# Matching a Debye temperature within crystals that contain tellurium

Among 14 crystals that contain tellurium, one with a Debye temperature of 95.53 K (tolerance 5.00 K) is wanted. Candidates are calculated singly with SevenNet-0+D3(BJ) in SevenNet 0.13.0.

For each candidate, the volume per atom is already known from previous calculations:

| candidate | volume per atom (Å³) |
|---|---|
| Ga4GeSb2Te (Fmm2) | 27.8 |
| RbK3Na4Te4 (P-43m) | 38.8 |
| Zn4TeSeS2 (P3m1) | 22.4 |
| Sr2CdTeO6 (C2/m) | 14.0 |
| Sc2Sb2Te5Se (R3m) | 29.0 |
| Sb4Te5Se (Cm) | 30.5 |
| HgTe (zinc blende) | 35.3 |
| InCdAsTe (R3m) | 31.4 |
| MgHgTe2 (P3m1) | 34.1 |
| HgCdTe2 (Cm) | 35.0 |
| MgCdHg2Te4 (Pc) | 34.6 |
| SrLi3InTe4 (P-43m) | 32.8 |
| Zn2CdHgTe2Se2 (Cmm2) | 28.6 |
| SrLi3ScTe4 (P-43m) | 32.8 |

The choice of candidate follows a trend seen in earlier results for crystals that contain tellurium: a larger volume per atom mostly comes with a lower Debye temperature. We start with Sc2Sb2Te5Se. Its Debye temperature comes out as 162.62 K. Above the target, so the search turns to a larger volume per atom. HgTe, at 35.3 Å³, yields 94.51 K. This crystal matches the target of 95.53 K, and the search ends after two runs.